At which strain along [0001] under uniaxial stress does the transverse strain of Ti9Nb (P-6m2) come to 0.895 %, within 0.090 %? I settle this with r2SCAN calculations in VASP. I can run the calculations only at the following settings: -3, -1.5, +1.5 and +3 %.

The first run, at -1.5 %, gives 0.431 %. So far the value is too low. It is known that a crystal that is stretched in one direction usually shrinks across it. I therefore choose -3 % as the next setting and obtain 0.909 %. With this the target is met, and I close the search after two runs. Interpolating the results, exactly 0.895 % corresponds to about -2.96 %.